We look for the strain along [001] under uniaxial stress that brings the minimum direct gap of GaIn4P5 (Imm2) to 0.71 eV (tolerance 0.01 eV), using PBEsol in VASP 6.6.1. Runs are possible only at -1.5, 0, +1.5 and +3 %.

We start at +1.5 % and get 0.62 eV. The result falls short of the target. With one run the direction is unknown, so the next run uses -1.5 %, which gives 0.72 eV. This lies within the tolerance, so the search ends after two runs.